### Al3BN4 (Pm): adjusting the pressure to match a given band gap

In this exercise we ask at which pressure the band gap of Al3BN4 (Pm) reaches 4.65 eV, within 0.01 eV. We answer it with BLYP calculations in SIESTA. A relaxation with PBE provided the crystal structures for these calculations. Only the settings 0, 2, 4, 6 and 8 GPa are open to us, so we work with these.

We start at 0 GPa. The result is 4.51 eV. We began at one end of the range and got a value below the target. The search can only continue in one direction now. Trying 2 GPa gives 4.58 eV. The last two runs define a straight line that meets the target at around 4.0 GPa. At 4 GPa, the closest setting, we get 4.65 eV. The result falls within the tolerance, so the search is finished after three runs.